Finding a target band gap among crystals of four elements

Which of 15 crystals of four elements has a band gap of 0.67 eV, within 0.10 eV? The band gap is calculated for one candidate at a time, with AM05 in Quantum ESPRESSO. Before the present calculations, all structures were relaxed with PBEsol. Each candidate's mean atomic mass is available beforehand and is shown in the table.

```
candidate    structure  mean atomic mass (u)
Cs2GaCuCl6       Fm-3m                    61
YGaInN3             Cm                    53
Cs2GaAgCl6       Fm-3m                    66
HfTiCN          P4/mmm                    63
La2ScAlO6       P4/mmm                    45
Ni3PdPt4Si8         Pm                    80
Al5Sb2As2P          Cm                    56
Zr2TaNb2N5         R3m                    62
Zr2HfTiO8         C222                    45
Ba3Ti2SnO9        Pmm2                    51
AlGa3As2P2          Pm                    56
MnZnCdTe3         Imm2                   103
Li2NbBiO6           R3                    41
Fe3Ni7PdPt        Pmmm                    73
Ba2SrIrO6        Fm-3m                    65
```

Earlier results for crystals of four elements show that those with a higher mean atomic mass mostly have a smaller band gap. This guides the choice of the next candidate.

The search opens with La2ScAlO6. Its band gap is 2.86 eV.

This is too high, so a crystal with a higher mean atomic mass is chosen next: Fe3Ni7PdPt, with a mean atomic mass of 73 u. It gives 0.00 eV.

A linear estimate from the last two results suggests a mean atomic mass of about 66 u. The closest remaining candidate is Cs2GaAgCl6, at 66 u, which yields 0.68 eV.

Since this is within the tolerance, this crystal is the one that was looked for.